Runs with PBE+D3(BJ) in VASP 6.6.1 determine at which number of layers the effective electron mass of MgH2O2 (P-3m1) equals 0.829 mₑ, within 0.005 mₑ. Our setup supports runs at 1, 2, 3 and 5 layers only.

A first run at 1 layer returns 0.733 mₑ.

Because the first run already sits at an extreme setting and its value is too low, the search can only move in one direction. The next run takes 3 layers and yields 0.814 mₑ.

The last step moved in the right direction but not far enough, so the next run goes further, to 5 layers. It gives 0.832 mₑ.

With 0.832 mₑ at 5 layers, the result falls within tolerance, and the search stops after three runs.